Goal for ZnAlAsSe (R3m): find the share of As replaced by Sb that gives a density of 4.53 g/cm³, to within 0.01 g/cm³. Runs are done in the unnamed code at the PBEsol level. Calculations are limited to 0, 33.3, 66.7 and 100 %.

First run at 66.7 %: 4.66 g/cm³. With the value above target, the next run goes to 100 % to see the trend. It gives 4.71 g/cm³. That step made things worse, so the search turns round to 0 %. Result: 4.53 g/cm³. Close enough to 4.53 g/cm³. Stopped after three runs.